### GePbCS (P3m1): locating the biaxial strain in the (0001) plane that yields a chosen volume per atom

The question is at which biaxial strain in the (0001) plane the volume per atom of GePbCS (P3m1) reaches 20.35 Å³, within 0.02 Å³. Calculations with PBE+D3 in CP2K are used to answer it. No settings other than -1.5, -1, -0.5 and 0 % could be computed in this series.

A first calculation was made at 0 %. It gave 20.83 Å³.

Since the value so far is too high and stretching a crystal usually gives it more volume, the search continued with −0.5 %. This run gave 20.68 Å³.

A linear estimate from the last two results places the target near −1.60 %. The run at −1.5 %, the closest setting available, gave 20.35 Å³.

The result agrees with the target of 20.35 Å³ within the tolerance, so no further runs are needed. The search took three runs.